Shear strain between [11-20] and [1-100] needed for a chosen mean nearest-neighbour distance in In2Ni3 (R-3m)

Which shear strain between [11-20] and [1-100] brings the mean nearest-neighbour distance of In2Ni3 (R-3m) to 2.5970 Å within 0.0006 Å? Runs with PBE in VASP 6.6.1 answer this. The available settings are 0, +1.2, +2.4 and +3.6 %. No other settings can be run.

First run: 0 %, giving 2.6053 Å.

After a first run at the end of the range that came out too high, only one direction is left. +2.4 % gives 2.5970 Å.

The value is close enough. The search ends after two runs.